**Selecting crystals of space group Pm by band gap**

The task is to identify which of 11 crystals of space group Pm has a band gap within 0.1 eV of 2.0 eV, calculating the band gap with PBE in GPAW 26.7.0 for one candidate at a time. The mean atomic mass of each candidate is known in advance:

| candidate | mean atomic mass (u) |
|---|---|
| Si4GeSnC2 | 41.0 |
| NiPd5SiGe2 | 84.9 |
| Mg2ZnCdSn4O12 | 44.7 |
| BeCd2HgSe4 | 93.8 |
| ZnCdGe2O4 | 48.4 |
| Co2Ni2PtSi3 | 64.3 |
| Mn2ZnCdSe4 | 75.4 |
| In3CuAg2Sn2 | 107.6 |
| CoGeSnO4 | 44.9 |
| Co2AuPdGe4 | 89.0 |
| Zr2Si3GeN8 | 32.2 |

Earlier results show a trend for crystals of space group Pm. Those whose mean atomic mass is higher mostly have a smaller band gap, and this guides the selection.

The first candidate is NiPd5SiGe2, with a band gap of 0.0 eV. Too low. Next is Zr2Si3GeN8, whose mean atomic mass is lower at 32.2 u. Result: 2.0 eV. This value matches the target of 2.0 eV within the tolerance, so the search ends with this crystal.